Search for a prescribed maximum gap near the Fermi level among point defects in crystals that contain nitrogen

Among 8 point defects in crystals that contain nitrogen, we seek one with a maximum gap near the Fermi level of 2.13 eV ± 0.10 eV, computing candidates in turn with SCAN using VASP 6.6.1. Earlier calculations give the change in volume per atom of each candidate:

| candidate | crystal structure | defect | change in volume (%) |
|---|---|---|---|
| Sc2GaN3 | C2/m | Hf-doped, cell of 24 atoms | 0.10 |
| Ge3N4 | I-43d | Hf-doped, cell of 28 atoms | 2.49 |
| ScAlIn2N4 | P-42m | 25% Cd | 0.55 |
| Ga3AlN4 | P-43m | Mg-doped, cell of 32 atoms | 1.63 |
| B2PN | P-4m2 | 25% S | -0.59 |
| CsCSN | Pnma | 25% B | 0.57 |
| Si3N4 | I-43d | S-doped, cell of 28 atoms | 4.71 |
| Y3Sc5N8 | Cmm2 | 6.25% C | 0.76 |

Earlier results show that point defects in crystals that contain nitrogen with a larger change in volume per atom mostly have a larger maximum gap near the Fermi level. The selection follows this trend. For Y3Sc5N8 with 6.25% C, the first candidate, the maximum gap near the Fermi level is 0.21 eV. The result falls short of the target. Next is Hf-doped Ge3N4, with a larger change in volume per atom of 2.49 %, which yields 2.07 eV. This crystal meets the target of 2.13 eV, ending the search after two runs.